**Identifying a crystal with a given volume per atom among crystals of two elements**

We sought to identify which of 11 crystals of two elements has a volume per atom of 25.02 Å³, to within 0.60 Å³, by calculating the volume per atom of one candidate at a time with LDA in the unnamed plane-wave code. Below, the candidates are listed together with their previously known mean atomic mass.

\begin{tabular}{lrr}
\hline
candidate & structure & mean atomic mass (u) \\
\hline
CuI & Cmcm & 95.22 \\
PbS & rock salt & 119.63 \\
Ti3Al & Fm-3m & 42.65 \\
SbAs & rock salt & 98.34 \\
LaP & rock salt & 84.94 \\
MgSe & rock salt & 51.64 \\
AlN & P6\_3/mmc & 20.49 \\
CoO & R-3m & 37.47 \\
TiO2 & I4\_1/amd & 26.62 \\
ScPd3 & Cu3Au type & 91.05 \\
PtSn2 & fluorite & 144.17 \\
\hline
\end{tabular}

Among crystals of two elements, earlier results show that a higher mean atomic mass generally goes with a larger volume per atom. This trend guided the choice of candidates.

1. We began with ScPd3, for which the volume per atom was calculated to be 14.86 Å³.
2. The result lies below the target. The next candidate, PbS, has a higher mean atomic mass (119.63 u) and gave 24.96 Å³.

As the value lies within the tolerance, this is the crystal sought, found after two runs.